At which volume per atom does the pressure of As (fcc) come to 0.3 GPa, within 0.6 GPa? Calculations with PBEsol, performed in the unnamed plane-wave code, are used to answer this. Only the following settings can be evaluated: 17.706, 18.445, 19.182 and 20.658 Å³.

An initial run is made at 20.658 Å³ and gives -8.2 GPa. The value so far is too low. Since a smaller volume means a higher pressure, the next run uses 19.182 Å³, which gives -3.3 GPa. As the last step was in the right direction but too small, the setting is advanced to 17.706 Å³. The result is 4.1 GPa. Drawing a straight line through the two most recent results gives an estimate of about 18.46 Å³. At 18.445 Å³, the nearest setting available, the value is 0.0 GPa. This is within the tolerance of the target, and the search ends.